Finding the share of Sn replaced by Pb that gives SiGeSn (Cm) a chosen density

This section looks for the share of Sn replaced by Pb that gives SiGeSn (Cm) a density of 5.864 g/cm³, allowing a tolerance of 0.070 g/cm³. The calculations were carried out with MACE-MPA-0 in MACE. In practice, runs were possible at the following settings and no others: 0, 25, 50, 75 and 100 %.

The search began with a run at 0 %, giving 4.703 g/cm³.

The first run used the setting at one end of the available range, and the value it gave was too low. This meant that only the settings on one side of it were left to try, so the next run used 50 %, which gave 5.478 g/cm³.

A straight line through the last two runs reaches the target at about 75 %. The nearest available setting is 75 %, which gives 5.829 g/cm³.

This is within the tolerance, so the search ended here.